**Transverse strain of GaIn2Sb2P (I-4m2) as a function of strain along [001] under uniaxial stress, and where it meets the target**

The question here is at which strain along [001] under uniaxial stress the transverse strain of GaIn2Sb2P (I-4m2) reaches -0.4 %, within 0.1 %. I answered it with revTPSS calculations in VASP. Keep in mind that we can run it at -2, -1, +1 and +2 %, and at no other setting.

The first run was at +2 %, with a result of -0.7 %. The value so far is too low. Since a crystal that is stretched in one direction usually shrinks across it, the next setting belongs on the side that corrects this, so I tried -1 %, which gives 0.4 %. The linear estimate from the two latest runs is about +1.2 %. At +1 %, the nearest setting available, the result was -0.3 %. That meets the target within the tolerance, so there was no need to go further. In all, the search used three runs.

The table below lists every run from the steps above, in the order they were done.

```json
[
  {"strain (%)": 2, "transverse strain (%)": -0.7},
  {"strain (%)": -1, "transverse strain (%)": 0.4},
  {"strain (%)": 1, "transverse strain (%)": -0.3}
]
```